Calculations with PBE in GPAW 26.7.0 were run to find the strain along [111] under uniaxial stress that brought the density of GaAs (zinc blende) to 4.972 g/cm³ within 0.005 g/cm³. Runs were restricted to -1, 0, +1 and +2 %.

A first calculation at 0 % returned 5.007 g/cm³. Because stretching a crystal usually lowers its density, and because the value so far was too high, the search continued with +1 %. This run gave 4.975 g/cm³. That value lay within the tolerance, and the search was closed.